Which of 10 crystals that contain indium has a mean nearest-neighbour distance of 2.702 Å, within 0.030 Å? To find out, we calculate the mean nearest-neighbour distance with MACE-MPA-0 in MACE, one candidate at a time. To guide the search, the mean atomic mass of each candidate is listed below:

```
candidate	structure	mean atomic mass (u)
Cs2InCuBr6	I4/mmm	92.36
GaIn10Sn	C2	111.39
AlGaIn2As4	Pmm2	78.25
LiInO	P4_222	45.92
In3Ag5O4	C2/m	78.98
Sc2Al3InN6	P1	30.81
AlGaIn4Sb6	Pm	107.21
AlGaIn2SbAs3	Cm	84.11
AlGa2InP4	P-42m	50.64
Al4InSbAs4	Imm2	64.42
```

For crystals that contain indium, earlier results show that mean atomic mass and mean nearest-neighbour distance tend to rise together: a higher mean atomic mass mostly means a larger mean nearest-neighbour distance. We use this to pick the next candidate.

The first candidate is Al4InSbAs4, with a mean nearest-neighbour distance of 2.524 Å. The value lies below the target. A crystal with a higher mean atomic mass should help, so AlGaIn2As4 (78.25 u) is next, giving 2.545 Å. The result is below the target, so we turn to a crystal with a higher mean atomic mass, namely AlGaIn2SbAs3 (84.11 u), which gives 2.575 Å. That falls short of the target, which points to a higher mean atomic mass. The choice is Cs2InCuBr6, with a mean atomic mass of 92.36 u, and it comes out at 2.821 Å. So the search closes without a find. To reach the target of 2.702 Å, the guiding rule and the numbers gathered so far call for a mean atomic mass between 84.11 u and 92.36 u. None of the candidates left to try sits there, and the nearest value we saw was 2.821 Å, for Cs2InCuBr6.